Screening of films that contain tin for a chosen band gap

Here the question is which of 12 films that contain tin reaches a band gap of 1.1 eV within 0.1 eV, answered by calculating one candidate at a time with PBEsol in VASP 6.6.1.

The mean nearest-neighbour distance of each candidate, known from earlier calculations, is listed in the following table.

| candidate | crystal structure | film | mean nearest-neighbour distance (Å) |
|---|---|---|---|
| Sn2Sb3(11-20) | – | 11 Å, Sn at the surface | 2.936 |
| SnSb(0001) | – | 7 Å, Sn at the surface | 2.879 |
| Cs2SnCl6(110) | Fm-3m | 7.3 Å | 2.679 |
| Hf3SnO8(001) | Immm | 6.8 Å | 1.979 |
| Sn2Pb3Te3Se2(010) | Imm2 | 9.4 Å | 2.990 |
| SiSnC(11-20) | P3m1 | 3.6 Å | 2.014 |
| AuPdSn6Bi2(001) | P2 | 17.6 Å | 2.809 |
| SnBi(100) | I-4m2 | 15.5 Å | 3.120 |
| SnPb4Te5(11-20) | R-3m | 4.5 Å | 2.996 |
| CdSnP2(11-20) | P3m1 | 8.3 Å | 2.475 |
| Hf2Sn3O10(001) | – | 8 Å, Hf at the surface | 1.991 |
| MnNi2Sn(110) | Heusler | 6.3 Å | 2.514 |

For films that contain tin, earlier results indicate that the band gap is mostly smaller where the mean nearest-neighbour distance is larger. This relation was used to choose candidates.

1. Calculation starts with SnSb(0001), which gives 0.0 eV.
2. Below target. Next is MnNi2Sn(110), chosen for its smaller mean nearest-neighbour distance (2.514 Å), with the result 0.0 eV.
3. Since the value is below the target, the next choice is Hf2Sn3O10(001), whose mean nearest-neighbour distance is smaller at 1.991 Å. The result is 1.7 eV.
4. Too high. A crystal with a larger mean nearest-neighbour distance is chosen, SiSnC(11-20) (2.014 Å), and gives 1.1 eV.

The search thus ends with this crystal, which meets the target within the tolerance.